Which of the crystals that contain chromium has the wanted volume per atom?

In this exercise, the volume per atom of 10 crystals that contain chromium is calculated one at a time with r2SCAN in VASP until one comes within 0.8 Å³ of 14.6 Å³.

Below, the known mean atomic mass of each candidate is listed:

```json
[
  {"candidate": "CeCr2Si2C (P4/mmm)", "mean atomic mass (u)": 52},
  {"candidate": "CrN (CsCl type)", "mean atomic mass (u)": 33},
  {"candidate": "CrO2 (fluorite)", "mean atomic mass (u)": 28},
  {"candidate": "Cr2Be (P6/mmm)", "mean atomic mass (u)": 38},
  {"candidate": "CrPTe3 (cubic perovskite)", "mean atomic mass (u)": 93},
  {"candidate": "NaCr (CsCl type)", "mean atomic mass (u)": 37},
  {"candidate": "Cr3Be (Cu3Au type)", "mean atomic mass (u)": 41},
  {"candidate": "CrN (WC type)", "mean atomic mass (u)": 33},
  {"candidate": "CrAuI2 (R-3m)", "mean atomic mass (u)": 126},
  {"candidate": "CeCr2B2C (P4/mmm)", "mean atomic mass (u)": 46}
]
```

Among crystals that contain chromium, earlier results show that a higher mean atomic mass mostly goes with a larger volume per atom. We use this to choose the next candidate. The search begins with Cr2Be, whose volume per atom is 10.7 Å³. That is too low, so the next candidate should have a higher mean atomic mass: CeCr2Si2C, with 52 u. It gives 14.3 Å³. This crystal matches the target of 14.6 Å³ within the tolerance, so it is the one we were looking for.